To find out at which strain along [100] under uniaxial stress the volume per atom of TaW (P2/m) equals 16.923 Å³ within 0.005 Å³, a series of PET-MAD-S 1.6 runs was made in UPET. Runs exist for -0.5, 0, +0.5 and +1 % and for no other settings.

A first calculation at 0 % comes out at 16.894 Å³.

The value so far is too low. Since stretching a crystal usually gives it more volume, the next setting to try is +0.5 %, which gives 16.926 Å³.

That counts as a match for the target, and the search ends here after two runs.